For Mg3BN3 (P4/mmm), the biaxial strain in the (001) plane was sought at which the in-plane stress equalled -2.55 GPa to within 0.60 GPa. The in-plane stress was calculated with PBEsol using SIESTA. The calculations were restricted to -2, -1, +1 and +2 %, and no other settings were available.

Starting at +1 %, the calculation gave a value of 2.58 GPa. The current value was too high, and because more stretching needs more tensile stress, the search turned to the side this implied. At -2 % the result was -6.29 GPa. From a linear estimate based on the last two runs, the target was expected at about -0.7 %. The next run, at -1 %, gave -2.96 GPa. The value was within the tolerance, so the search concluded after three runs.